For TiTaWMo (Cmm2), the biaxial strain in the (010) plane giving an in-plane stress of 2.20 GPa, within 0.40 GPa, was sought. The runs used PBE in CP2K 2026.2. Runs were available for -1.6, -0.8, +0.8 and +1.6 %, and only for these.

The run at -0.8 % came first and yielded -2.04 GPa. It is known that more stretching needs more tensile stress. With the value too low, +1.6 % was chosen next and gave 4.04 GPa. A linear estimate from the last two runs put the target at about +0.87 %. The run was made at +0.8 %, the closest setting available, and gave 2.00 GPa. This lay close enough to 2.20 GPa, and the search was ended after three runs.

The runs described above are listed below in the order in which they were carried out.

```
strain (%)  in-plane stress (GPa)
-0.8                        -2.04
1.6                          4.04
0.8                          2.00
```